Among 12 crystals of space group P-43m, a crystal with a density of states near the Fermi level of 0.39 states/eV per atom ± 0.03 states/eV per atom is sought. Candidates are calculated one after another using GPAW 26.7.0 at the PBEsol level. The mean nearest-neighbour distance of each candidate is known from earlier calculations and is listed below.

| candidate | mean nearest-neighbour distance (Å) |
|---|---|
| Mn3ZnTe4 | 2.6635 |
| Ni4N | 1.7347 |
| Ga4Sb3As | 2.5589 |
| Pd4SnN4 | 2.1538 |
| Cu3SbS4 | 2.3954 |
| Mg3Sb2P4 | 2.6333 |
| Cu3Sb2P4 | 2.4775 |
| V3Ge4Sn | 2.4546 |
| Ta4GeC3 | 2.1447 |
| W4GeC3 | 2.0989 |
| Al3SbAs4 | 2.5080 |
| GeSn3Pb4 | 2.8148 |

For crystals of space group P-43m, earlier results indicate that the density of states near the Fermi level is mostly lower where the mean nearest-neighbour distance is larger. The candidates are chosen on this basis.

Starting with Ni4N, a value of 0.89 states/eV per atom was obtained. Since the value was above the target, Pd4SnN4 was tried next, with a larger mean nearest-neighbour distance of 2.1538 Å. The result was 0.93 states/eV per atom. Against the expected trend, Pd4SnN4 moved the value further from the target. Factors other than the mean nearest-neighbour distance therefore play a part, and the search goes on. As the last result is too high, Mn3ZnTe4, with a larger mean nearest-neighbour distance (2.6635 Å), was calculated next and gave 0.39 states/eV per atom. With this result inside the tolerance, the search among the crystals was concluded after three runs.